The question was which of 10 crystals that contain rhodium had a mean nearest-neighbour distance of 2.6289 Å, within 0.0100 Å. The mean nearest-neighbour distance was calculated with PET-OMat-S in UPET 0.3.1, one candidate at a time.

The table below lists the mean atomic mass of the candidates, which was known before the search began.

```json
[
  {"candidate": "Ga2RhRu", "structure": "P4/mmm", "mean atomic mass (u)": 85.86},
  {"candidate": "LaInRh2Bi", "structure": "I4mm", "mean atomic mass (u)": 133.71},
  {"candidate": "Co3Rh2Ir", "structure": "Cm", "mean atomic mass (u)": 95.81},
  {"candidate": "LaRhAs", "structure": "I4_1md", "mean atomic mass (u)": 105.58},
  {"candidate": "NiRh5", "structure": "P-6m2", "mean atomic mass (u)": 95.54},
  {"candidate": "AlRhRuW", "structure": "P4mm", "mean atomic mass (u)": 103.70},
  {"candidate": "LuCoRh", "structure": "Imma", "mean atomic mass (u)": 112.27},
  {"candidate": "Hf2GaRh", "structure": "Pmmm", "mean atomic mass (u)": 132.40},
  {"candidate": "NiRhAs", "structure": "P4/nmm", "mean atomic mass (u)": 78.84},
  {"candidate": "ZnNiAuRh", "structure": "F-43m", "mean atomic mass (u)": 105.99}
]
```

Among crystals that contain rhodium, a higher mean atomic mass had mostly gone with a larger mean nearest-neighbour distance in earlier results. The choice of candidates followed this trend.

The search began with Co3Rh2Ir, which gave 2.5503 Å. This was too low, so a crystal with a higher mean atomic mass was taken next: ZnNiAuRh, whose mean atomic mass was 105.99 u. It gave 2.6340 Å. With this, the crystal in question had been found, and the search concluded.